Which pressure gives Sc3Co2Si3 (Cmcm) a mean nearest-neighbour distance of 2.417 Å within 0.003 Å? Calculations with PET-OMAD-S in UPET 0.3.1 answer this. Runs are restricted to 0, 2.5, 5 and 10 GPa, with no intermediate settings possible.

The first run, at 0 GPa, gives 2.445 Å. Because pressure usually brings the atoms closer together, a value that is too high points to 5 GPa as the next setting. That run gives 2.417 Å. That matches the target of 2.417 Å within the tolerance, and the search stops here.